### Strain along [0001] under uniaxial stress required for a given density of AlN (wurtzite)

Calculations with PBE+D2, carried out in Quantum ESPRESSO 7.5, are used to find the strain along [0001] under uniaxial stress that brings the density of AlN (wurtzite) to 3.181 g/cm³, within 0.004 g/cm³. Runs exist for -2, -1, 0, +1 and +2 % only.

Starting at 0 % yields 3.223 g/cm³.
At this point the value is too high. From physics, stretching a crystal usually lowers its density, so +2 % comes next, with a result of 3.182 g/cm³.
With that, the result lies within the tolerance, and the search stops after two runs.